We search among 10 crystals of space group C2/m that contain nickel for one with a volume per atom of 11.21 Å³ within 0.30 Å³, computing one candidate at a time with SevenNet-0 in SevenNet. Each candidate comes with a known mean atomic mass, as listed here:

```
candidate   mean atomic mass (u)
CoNiCu4Sn2                 76.15
SrCaNi4As4                 66.22
FeNi                       57.27
Ni3Pt                      92.79
ZnNi4O5                    38.01
Co2NiPt3                  126.97
NiCu5                      62.74
Ni3Sn2Sb2                  93.86
Na2VNiO4                   27.45
Fe3Ni                      56.56
```

The choice follows a trend seen in earlier results for crystals of space group C2/m that contain nickel. Those with a higher mean atomic mass mostly also have a larger volume per atom.

For Co2NiPt3, the first candidate, we obtain a volume per atom of 13.62 Å³. Too high. Next comes Ni3Sn2Sb2, with a lower mean atomic mass of 93.86 u. We obtain 18.61 Å³. For Ni3Sn2Sb2 the value moves the wrong way. The mean atomic mass guides the search only in part, and we continue. Since the result is too high, we go to a lower mean atomic mass: Na2VNiO4, at 27.45 u, gives 10.60 Å³. A linear estimate from the last two results places the target near a mean atomic mass of 32.51 u. We take ZnNi4O5, the closest remaining candidate at 38.01 u, and obtain 9.58 Å³. The result for ZnNi4O5 moves away from the target, against the rule of thumb. The mean atomic mass is not all that counts. We continue the search. Since the result is too low, we go to a higher mean atomic mass: FeNi, at 57.27 u, gives 11.14 Å³. The result lies within the tolerance. We take this crystal as the answer and end the search.